Runs with vdW-DF3-opt2 in Quantum ESPRESSO 7.5 search for the share of Al replaced by Sc that brings the mean nearest-neighbour distance of AlBN2 (P3m1) to 1.693 Å, within 0.002 Å. At 0, 33.3, 66.7 and 100 % a run is possible, and at no other setting.

A first calculation at 33.3 % returns 1.660 Å. That is too low. One run cannot show which way to go, so a second one follows at 66.7 %. It gives 1.676 Å.

The change helped but did not suffice. At 100 %, further along, the value is 1.694 Å. This lies within the tolerance. Done in three runs.